We are looking for a crystal among 14 crystals of space group P1 that contain phosphorus whose formation energy is -0.2721 eV/atom, to within 0.0100 eV/atom. Each candidate is calculated with PBEsol in Quantum ESPRESSO 7.5, one after the other. The following table lists the mean atomic mass of each candidate, known before the search.

```
candidate       mean atomic mass (u)
AlGa3In4As4P4                   69.9
Al5Ga3In4As6P6                  59.9
PtSi3P2                         56.9
Al3GaIn4As4P4                   64.6
Ga2In4Sb3AsP2                   91.7
SiP2C                           25.5
In12BiSb2As3P6                  93.4
Al12BiSb2As3P6                  49.5
Mg3ZnSi4P8                      31.2
Ga12BiSb2As3P6                  70.8
In10Sb3As6P                     99.7
Al5Ga3P4N4                      32.8
Al2GaInP4                       45.3
Al3GaIn8P12                     60.0
```

Within crystals of space group P1 that contain phosphorus, earlier results link a higher mean atomic mass to a higher formation energy in most cases. This relation shapes the choice of candidates. The first candidate is In12BiSb2As3P6, and its formation energy comes out as -0.1152 eV/atom. Since the value is too high, we picked Ga12BiSb2As3P6, which has a lower mean atomic mass of 70.8 u. The result is -0.2376 eV/atom. A straight line through the last two results puts the target at a mean atomic mass of about 64.4 u. Of the remaining candidates, Al3GaIn4As4P4 (64.6 u) comes nearest, and it gives -0.3200 eV/atom. From a linear estimate through the last two points, the target corresponds to a mean atomic mass near 68.2 u. The closest candidate left is AlGa3In4As4P4, at 69.9 u, which yields -0.2777 eV/atom. This crystal is the one we were looking for, so the search stops here.